Finding the biaxial strain in the (001) plane that gives GaAlN2 (P-4m2) a chosen mean nearest-neighbour distance

My aim was to find the biaxial strain in the (001) plane for which the mean nearest-neighbour distance of GaAlN2 (P-4m2) comes to 1.928 Å with an accuracy of 0.001 Å. I did this with PBE in VASP. Only -2, -1, 0, +1 and +2 % could be used as settings in my runs.

For a starting point I chose 0 %. This gave 1.923 Å.

Because stretching a crystal usually moves its atoms apart, and my value was too low, I tried +1 % next and obtained 1.929 Å.

Since this lies within the tolerance, I took it as the final result and stopped.